We want to find the biaxial strain in the (111) plane at which CaMgGe (half-Heusler) has a volume per atom of 25.6 Å³, give or take 0.1 Å³. The runs use SevenNet-0 in SevenNet. You can choose from -3, -2, -1 and 0 %. Other settings cannot be run.

We start at 0 % and get 26.2 Å³. We know that stretching a crystal usually gives it more volume. With the current value too high, the workflow steps to −1 % and obtains 25.9 Å³. The last two results, joined by a straight line, point to about −2.0 %. Running at the nearest available setting, −2 %, gives 25.6 Å³. This is within the tolerance of the target, so the search stops here.